**Searching crystals that contain antimony for a target maximum zone-centre phonon frequency without LO shift**

We look among 8 crystals that contain antimony for a maximum zone-centre phonon frequency without LO shift of 126.2 cm⁻¹ within 20.0 cm⁻¹, calculating one candidate after another with r2SCAN in the unnamed plane-wave code.

Each candidate's volume per atom, taken from earlier calculations, is listed below.

```
candidate      structure  volume per atom (Å³)
K2TaSbO6           Fm-3m                 12.55
GaB2SbAs2           P3m1                 18.13
LaSb           rock salt                 35.32
ThSb2             P4/nmm                 29.80
Cu2AgSbSe4         I-42m                 24.15
FeNiSb      half-Heusler                 16.63
Ni3Sb           P6_3/mmc                 12.56
SrPtSb             P-6m2                 26.98
```

Guide: for crystals that contain antimony, earlier results show a lower maximum zone-centre phonon frequency without LO shift mostly where the volume per atom is larger.

1. The first run, for Ni3Sb, gives 260.3 cm⁻¹.
2. Too high. Next is FeNiSb, whose volume per atom is larger (16.63 Å³). Result: 235.6 cm⁻¹.
3. By a straight line through the last two results, the target lies at a volume per atom of about 34.66 Å³, so LaSb (35.32 Å³) is next: 116.8 cm⁻¹.

So this crystal is the one sought.